For GaAlP2 (P-4m2), the question was at which biaxial strain in the (001) plane its minimum direct gap would equal 2.98 eV, to within 0.02 eV. Runs with B3LYP in PySCF were made to answer it. These calculations were based on structures that had earlier been relaxed with PBE. Runs could be performed only at -1, 0, +1 and +2 %.

The first run, at 0 %, gave 3.09 eV.

Too high a value had been obtained, and with only one run the direction was unclear. At +2 %, the second run gave 2.80 eV.

A straight line through the last two runs reached the target at about +0.8 %. The nearest available setting was +1 %, which gave 2.97 eV.

The result lay within the tolerance of the target, so the search for 2.98 eV was complete after three runs.